# Control of the volume per atom of WMoTeS3 (P3m1) by biaxial strain in the (0001) plane

We determine, with LDA in Quantum ESPRESSO, the biaxial strain in the (0001) plane at which WMoTeS3 (P3m1) attains a volume per atom of 17.305 Å³ to within 0.060 Å³. The accessible settings are restricted to -4.5, -3, -1.5 and 0 %.

We begin at 0 % and obtain 18.551 Å³. Because stretching a crystal usually gives it more volume, a value that is too high points to -3 %. It gives 17.698 Å³. A linear estimate from the last two runs points to about -4.4 %. We run the nearest setting, -4.5 %, and obtain 17.285 Å³. This is within tolerance, and the search ends.